# The work function across films with (010) faces that contain carbon and the search for a target value

Among 11 films with (010) faces that contain carbon, which one reaches a work function of 4.41 eV, within 0.05 eV? We calculate the work function with PBE in GPAW 26.7.0, candidate by candidate. For each candidate, earlier calculations provide the mean nearest-neighbour distance. These values are collected below.

| candidate | crystal structure | film | mean nearest-neighbour distance (Å) |
|---|---|---|---|
| TaNbCN(010) | Cm | 7.5 Å | 2.138 |
| Mo2C(010) | Pbcn | 9.1 Å | 2.080 |
| ZrTa4C5(010) | Immm | 4.5 Å | 2.169 |
| NbWMoC3(010) | Amm2 | 5.9 Å | 2.101 |
| SiC(010) | Cm | 7.0 Å | 1.708 |
| TaNbC2(010) | C2/m | 9.5 Å | 2.169 |
| YIrC2(010) | Amm2 | 11.6 Å | 1.850 |
| SiGeC(010) | C2/m | 6.9 Å | 1.786 |
| TiTaNbC3(010) | Imm2 | 8.9 Å | 2.132 |
| Si6GeC(010) | Cm | 5.6 Å | 2.107 |
| LiBC5(010) | Amm2 | 3.8 Å | 1.455 |

We know something from earlier results. In films with (010) faces that contain carbon, the work function is mostly smaller when the mean nearest-neighbour distance is larger. The search uses this.

1. The search begins with TaNbCN(010), which gives 4.17 eV.
2. The result is too low. Mo2C(010) has a smaller mean nearest-neighbour distance, namely 2.080 Å. It comes out at 4.13 eV.
3. Mo2C(010) did not behave as the rule of thumb predicts. Its result is further from the target. The mean nearest-neighbour distance is only part of the picture. We are below the target. We pick a crystal with a smaller mean nearest-neighbour distance. That is YIrC2(010), with 1.850 Å, and it gives 4.16 eV.
4. Too low. The next choice is SiGeC(010), whose mean nearest-neighbour distance is smaller, at 1.786 Å. Its result is 4.44 eV.

This is the crystal we were looking for. Its result matches the target, 4.41 eV.